YNbO4 (P2/c): the biaxial strain in the (010) plane required for a given volume per atom

It was to be found at which biaxial strain in the (010) plane the volume per atom of YNbO4 (P2/c) comes to 12.58 Å³, within 0.02 Å³. For this, calculations were run with PBE in Quantum ESPRESSO. No runs can be made at settings other than -1.5, -0.75, 0, +0.75 and +1.5 %.

At 0 %, the first run gave 12.48 Å³.

The run so far gave a value that is too low, and stretching a crystal usually gives it more volume. This points towards +0.75 %, which was run next and gave 12.57 Å³. With this result the target of 12.58 Å³ is reached within the tolerance, and the search was ended after two runs.